For In2AsP (P3m1), the biaxial strain in the (0001) plane giving a mean nearest-neighbour distance of 2.581 Å within 0.001 Å is located by calculations with PBEsol in the unnamed plane-wave code. Calculations are available only at the following settings: 0, +1, +2 and +3 %.

At 0 %, the first run yields 2.573 Å.

It is known that stretching a crystal usually moves its atoms apart. As the value was too low, the search moved to +2 %, and the result was 2.590 Å.

Linear estimation from the last two runs places the target near +0.9 %. The closest available setting, +1 %, gives 2.582 Å.

This meets the target within the tolerance. In total, three runs were needed.